**Which of the crystals that contain titanium has the wanted density of states near the Fermi level**

Goal: a density of states near the Fermi level of 0.89 states/eV per atom, to within 0.02 states/eV per atom. The candidates are 9 crystals that contain titanium. rev-vdW-DF2 calculations in VASP 6.6.1 are run for one at a time. Each crystal structure was first relaxed with LDA, then used in these calculations.

The mean atomic mass of each candidate is already known:

```
candidate  structure  mean atomic mass (u)
Ti2CoCu       P2_1/m                    55
Ti2VCu3         P3m1                    56
Ti2CuIr       P2_1/m                    88
TiIrO4          Cmmm                    51
TiN        rock salt                    31
Ti2NiCu       P2_1/m                    54
LiTiS2         P-3m1                    30
TiSi            Pnma                    38
Ti2CuRu       P2_1/m                    65
```

Among crystals that contain titanium, a higher mean atomic mass mostly goes with a higher density of states near the Fermi level. Earlier results show this. We use it to pick the next candidate.

The search begins with Ti2NiCu. It gives 0.65 states/eV per atom. Below target, so the search turns to a higher mean atomic mass. Ti2CuRu has 65 u and gives 0.82 states/eV per atom. Too low. We move to a higher mean atomic mass and pick Ti2CuIr (88 u). The result is 0.89 states/eV per atom. Close enough. This is the crystal with a result near 0.89 states/eV per atom, and no more candidates are needed.